# A screen of crystals that contain lithium by band gap

Among 11 crystals that contain lithium, one was sought with a band gap of 4.2 eV, within 0.1 eV. The PBE calculations, run in GPAW, took one candidate at a time. The structures used here had first been relaxed with PBEsol. The table gives the mean atomic mass of each candidate, known in advance.

| candidate | structure | mean atomic mass (u) |
|---|---|---|
| Li2PbBiN | P4mm | 88.8 |
| LiAl4Cu3O8 | C2 | 27.1 |
| Li2AsCl | P-6m2 | 31.1 |
| LiSbTeO | R3m | 68.1 |
| Li3AgSe2 | Cmme | 47.8 |
| LiIn7 | P-6m2 | 101.3 |
| CsLiTaNbO6 | R3m | 51.0 |
| Li8TiO6 | P6_3cm | 13.3 |
| LiGaTeS | R3m | 59.1 |
| Li4HgRh2Pb | R3m | 80.2 |
| LiCd7 | P-6m2 | 99.2 |

For crystals that contain lithium, earlier results suggested that a higher mean atomic mass usually meant a smaller band gap, so the search followed that lead.

1. First came LiIn7, and its band gap turned out to be 0.0 eV.
2. The value was too low, pointing to a lower mean atomic mass. The next candidate, Li8TiO6 with 13.3 u, gave 4.2 eV.

This crystal met the target, and the search ended there.